Goal: among 13 crystals that contain indium, find one with a heat capacity at 300 K of 25.38 J/(K·mol of atoms), within 0.30 J/(K·mol of atoms). Heat capacity at 300 K is calculated one candidate at a time with r2SCAN in VASP.

Mean atomic mass, already available, per candidate:

| candidate | structure | mean atomic mass (u) |
|---|---|---|
| InN | wurtzite | 64.41 |
| GaIn3N4 | Cm | 58.78 |
| Sc3InO | Pm-3m | 53.14 |
| InBiTe2 | R-3m | 144.75 |
| InNiSn | half-Heusler | 97.41 |
| GaInCu2Se4 | I-4 | 78.44 |
| AlIn4As5 | I-4m2 | 86.09 |
| InAu2 | I4/mmm | 169.59 |
| InAs | rock salt | 94.87 |
| GaInN2 | Cm | 53.14 |
| InP | P4_2/mnm | 72.90 |
| Sc2InN3 | P-3m1 | 41.13 |
| In3SbAsP | Cm | 95.35 |

Guide for the selection: in earlier results for crystals that contain indium, mean atomic masses and heat capacities at 300 K mostly rise together.

The first crystal calculated is GaIn3N4, with a heat capacity at 300 K of 19.15 J/(K·mol of atoms). Result too low. Next candidate InBiTe2, mean atomic mass 144.75 u, higher than before. Result 25.75 J/(K·mol of atoms). This is too high, so a crystal with a lower mean atomic mass comes next: InNiSn, whose mean atomic mass is 97.41 u. It gives 24.87 J/(K·mol of atoms). Search closed without a match. From the results so far and the selection rule, the wanted crystal should have a mean atomic mass between 97.41 u and 144.75 u, but none of the untried candidates falls in that range. Closest result: 25.75 J/(K·mol of atoms) for InBiTe2.